### Looking for the right electron affinity among films that contain potassium

We have 12 films that contain potassium and want the one with an electron affinity of 1.99 eV, allowing 0.09 eV. The electron affinity is calculated with PBE0@PBE in GPAW for one candidate at a time. For the geometry, we used structures that had already been relaxed with r2SCAN.

We start from the band gap of each candidate, which earlier calculations provide. The values are collected below.

| candidate | crystal structure | film | band gap (eV) |
|---|---|---|---|
| KNO3(11-20) | R3m | 5.5 Å | 6.3 |
| KHgS(001) | C2/m | 21.3 Å | 2.4 |
| KCl(110) | CsCl type | 13.2 Å | 6.3 |
| K2HBrO(100) | P2_1/m | 6.3 Å | 5.5 |
| K4HgP2(11-20) | R-3m | 8.4 Å | 1.6 |
| RbK2Cl3(010) | Immm | 9.5 Å | 6.8 |
| KBiS2(11-20) | R-3m | 6.1 Å | 2.0 |
| K2Zn6O7(100) | P4_2/mnm | 10.8 Å | 3.5 |
| KInS2(11-20) | R-3m | 3.9 Å | 4.3 |
| KSbS2(001) | C2/c | 8.8 Å | 2.8 |
| KHF2(100) | I4/mcm | 5.6 Å | 9.8 |
| KClO3(010) | P2_1/m | 11.2 Å | 7.6 |

For films that contain potassium, a larger band gap mostly goes with a smaller electron affinity, according to earlier results. This helps us decide which candidate to try.

For K2HBrO(100), our first candidate, the calculation gives 0.65 eV.

Since we are below the target, we move to a smaller band gap and try KBiS2(11-20), with a band gap of 2.0 eV. This gives 2.93 eV.

A straight line through the last two results puts the target at a band gap of about 3.4 eV. Of the remaining candidates, K2Zn6O7(100) (3.5 eV) comes nearest, and it gives 3.33 eV.

Unexpectedly, K2Zn6O7(100) lands further from the target than before. The band gap alone does not decide the result. We keep searching. Since we are above the target, we move to a larger band gap and try KInS2(11-20), with a band gap of 4.3 eV. This gives 2.05 eV.

This is within the tolerance, so this crystal is the one we were looking for.